# Control of the mean nearest-neighbour distance of Sc2GeTe2Se2 (I-4m2) by the pressure

The aim is to find the pressure that brings the mean nearest-neighbour distance of Sc2GeTe2Se2 (I-4m2) to 2.773 Å within 0.002 Å. We calculate this with MACE-MPA-0 in MACE. We compute this quantity only at 0, 1, 2, 3 and 4 GPa.

Starting at 0 GPa, we obtain a value of 2.803 Å. So far the value is too high. The known trend that pressure usually brings the atoms closer together points toward 1 GPa, and the run there produces 2.792 Å. A linear estimate from the last two runs puts the target near 2.7 GPa, so we run at 3 GPa, the closest available setting, and obtain 2.774 Å. With this value inside the tolerance around the target of 2.773 Å, the search concludes.